## Selecting from crystals that contain tin by volume per atom

Exercise: which of 15 crystals that contain tin has a volume per atom of 21.8 Å³, within 0.8 Å³? The volume per atom is calculated one candidate at a time with PBE in VASP.

The mean atomic mass is already known for each candidate:

| candidate | structure | mean atomic mass (u) |
|---|---|---|
| GeSn2Pb4C | P3m1 | 143.9 |
| Ba2SnPbO6 | Fm-3m | 69.7 |
| Nd2Mn3Ge3Sn2 | Ibam | 90.9 |
| GeSnSb4S8 | Cm | 66.8 |
| SrFeSnAsO6 | R3 | 43.3 |
| GeSnPb2 | R3m | 151.4 |
| Ge2Sn4Te5Se | P3m1 | 111.4 |
| Si2Sn2SO7 | Cm | 36.5 |
| LaCu2Sn2 | P4/nmm | 100.7 |
| Nd3Ni2Sn7 | Cmmm | 115.1 |
| Hf5SnN8 | R-3m | 80.2 |
| TiSi2Ge4Sn | P222_1 | 64.2 |
| Au2PtSnO4 | P-3m1 | 96.5 |
| SrTi2SnO6 | P4/mmm | 39.8 |
| Ba3HfSn2O9 | P-3m1 | 64.8 |

For crystals that contain tin, earlier results indicate that the volume per atom is mostly larger where the mean atomic mass is higher. The choice of candidates follows this trend. A first calculation, for Ba3HfSn2O9, yields a volume per atom of 14.6 Å³. The result is below target, so a higher mean atomic mass is called for. Au2PtSnO4 has 96.5 u and comes out at 15.5 Å³. The result falls short of the target. We therefore choose Ge2Sn4Te5Se, whose mean atomic mass is higher (111.4 u), and obtain 30.7 Å³. Drawing a straight line through the last two points gives a target mean atomic mass of about 102.7 u. The candidate closest to this is LaCu2Sn2, with 100.7 u. It yields 21.9 Å³. The search therefore ends with this crystal.